### Adjustment of the in-plane stress of BaSr3O4 (Pm-3m) by variation of the biaxial strain in the (001) plane

The in-plane stress of BaSr3O4 (Pm-3m) is to be brought to −2.388 GPa, within 0.400 GPa, by choice of the biaxial strain in the (001) plane. Runs at several settings are calculated with SevenNet-0 in SevenNet 0.13.0. Only the settings -2, -1, +1 and +2 % can be used for the runs.

A starting run at +1 % yields 1.382 GPa.

Because more stretching needs more tensile stress, a value that is too high indicates on which side the next setting should lie. The setting −1 % was taken and yielded −1.565 GPa.

The last two runs are joined by a straight line, which meets the target at about −1.6 %. The nearest setting, −2 %, gives −3.347 GPa.

Between the neighbouring settings −2 % and −1 % the target of −2.388 GPa is crossed, yet neither result falls within the tolerance. The best result, −1.565 GPa, was obtained at −1 %. If a straight line is drawn between the two results, −2.388 GPa is reached at about −1.5 %.